We look for a crystal among 13 crystals that contain silicon whose band gap is 7.600 eV, to within 0.100 eV. Candidates are calculated one by one with HSE06@PBE in GPAW 26.7.0. All crystal structures were first relaxed with r2SCAN, and the calculations were then done on those structures. Before the search, we already know the mean atomic mass of each candidate, as listed below.

| candidate | mean atomic mass (u) |
|---|---|
| MgSiO3 (Cm) | 20.08 |
| Na2HgSiO4 (C222_1) | 42.33 |
| Si3SnC4 (P-43m) | 31.38 |
| Zn2SiSnO6 (P2_1/c) | 37.35 |
| MgSiGeSnN4 (Pm) | 37.47 |
| Hf2SiSnO8 (Imm2) | 52.65 |
| Si3Ge2Sn (P3m1) | 58.04 |
| In2SiGeO7 (Cm) | 40.21 |
| K3SiH7 (P4/mbm) | 13.86 |
| HfSi4GeN8 (Pm) | 33.97 |
| SiGe2 (Imma) | 57.78 |
| SiO2 (Ama2) | 20.03 |
| SiGeSnSe6 (Cc) | 77.03 |

Earlier results for crystals that contain silicon show that those with a higher mean atomic mass mostly have a smaller band gap. This guides the choice of the next candidate.

For the first candidate, Zn2SiSnO6, the band gap comes out as 4.093 eV.

The value lies below the target. The next candidate, SiO2, has a lower mean atomic mass of 20.03 u and yields 7.575 eV.

That matches the target of 7.600 eV, so this crystal is the one sought.